Which of the films that contain germanium has the electron affinity we want

The question is which of 10 films that contain germanium has an electron affinity of 4.534 eV, within 0.080 eV. I calculated the electron affinity for one candidate at a time, with PBE in GPAW. Each candidate's mean nearest-neighbour distance is known from earlier calculations, as follows:

```
candidate          crystal structure    film  mean nearest-neighbour distance (Å)
NaAlGe(100)                   P4/nmm   4.2 Å                                 2.67
Ge5Te4S(010)                      Cm   6.2 Å                                 2.61
AuGe2SbTe5(11-20)               P3m1   4.2 Å                                 2.72
SiGe2Pb(100)                  Pmn2_1   8.4 Å                                 2.52
GeO2(100)                     rutile  11.2 Å                                 1.88
Si3Ge5C2(010)                     Cm   7.3 Å                                 2.12
Si2GeSnC2(11-20)                P3m1   3.5 Å                                 1.94
ZnGeN2(11-20)                   P3m1   9.6 Å                                 1.88
ZnGeAs2(110)                   I-42d   8.1 Å                                 2.44
KNaGeF6(110)                   F-43m   8.8 Å                                 1.98
```

The choice was guided by earlier results for films that contain germanium. In those, a larger mean nearest-neighbour distance mostly came with a smaller electron affinity. GeO2(100) came first. Its electron affinity is 6.506 eV. Too high, so I picked Ge5Te4S(010), whose mean nearest-neighbour distance is larger at 2.61 Å. Its result is 4.272 eV. A straight line through the last two points suggests a mean nearest-neighbour distance of about 2.52 Å. So I took SiGe2Pb(100), at 2.52 Å, the closest remaining match. That gives 4.421 eV. A straight line through the last two results puts the target at a mean nearest-neighbour distance of about 2.45 Å. ZnGeAs2(110) comes nearest among those left, at 2.44 Å. It gives 4.511 eV. That matches the target of 4.534 eV. The search ends with this crystal, after four runs.